For Al4CoNi3 (R-3m), the volume per atom should reach 11.75 Å³, give or take 0.03 Å³. The setting varied is the biaxial strain in the (0001) plane, and each run uses CHGNet 0.3.0 in the chgnet package. Runs are available only at the following settings: -1.5, 0, +1.5 and +3 %.

The first calculation is done at 0 % and comes out at 11.91 Å³. Going to -1.5 % is the natural next step, because the value is too high and stretching a crystal usually gives it more volume. The run at -1.5 % gives 11.75 Å³. That is within the tolerance, so the search ends here.